Goal: the volume per atom where AlN (rock salt)'s pressure comes to -22 GPa, within 2 GPa. Calculations are done with PBE0 in the unnamed plane-wave code. Runs are possible only at 7.612, 8.421, 8.59, 8.604 and 8.927 Å³.

First run: 8.421 Å³. Result: -8 GPa. The value so far is too high. We know that a smaller volume means a higher pressure. So the next setting is 8.59 Å³. It gives -12 GPa. The last two runs give a straight line. It reaches the target at about 9.013 Å³. We run at 8.927 Å³, the nearest setting, and get -21 GPa. The result is close enough to -22 GPa. The search ends after three runs.